# Search for a given minimum direct gap among crystals that contain germanium

For 14 crystals that contain germanium, the minimum direct gap is calculated successively with r2SCAN in VASP until one is found with a value of 2.73 eV, within 0.20 eV.

The table below lists the mean nearest-neighbour distance of every candidate, taken from earlier calculations.

```
candidate,mean nearest-neighbour distance (Å)
CaGeO3 (Pnma),1.99
SiGe3Sn2N8 (Pm),1.83
In2Ge2O7 (C2/m),1.82
GeO2 (Pa-3),1.92
ZnGeO3 (Amm2),1.80
Ge3Bi2O9 (P6_3/m),1.80
SiGeO4 (Cc),1.63
CsKGeH6O6 (R3),1.28
TiGeO4 (P312),1.75
Rb3AuGe4 (Pmmn),2.90
RbKAl2Ge2O8 (P3),1.93
Ti2GeO6 (C222),1.78
Si4Ge3Sn (Pmm2),2.43
Si5Ge3 (Pm),2.37
```

For crystals that contain germanium, the minimum direct gap has been found in most cases to decrease as the mean nearest-neighbour distance increases, which informs the selection of the next candidate.

The initial candidate, Si5Ge3, gives a value of 0.91 eV. The value lies below the target. The next candidate is therefore GeO2, with a smaller mean nearest-neighbour distance of 1.92 Å, and its calculation yields 1.85 eV. The last two results, taken along a straight line, suggest a mean nearest-neighbour distance near 1.50 Å. Among those not yet calculated, SiGeO4 comes closest at 1.63 Å. Its result is 5.35 eV. A straight line through the last two results places the target at a mean nearest-neighbour distance of about 1.85 Å. Among the remaining candidates, SiGe3Sn2N8 comes nearest, with 1.83 Å, and gives 1.88 eV. According to a straight line through the two most recent results, the target corresponds to a mean nearest-neighbour distance of about 1.78 Å. The candidate closest to this value is Ti2GeO6, with 1.78 Å, and it produces 4.17 eV. As the result is too high, In2Ge2O7 is chosen next, its mean nearest-neighbour distance of 1.82 Å being larger. It produces 2.68 eV. This crystal is therefore the one sought, and the search concludes.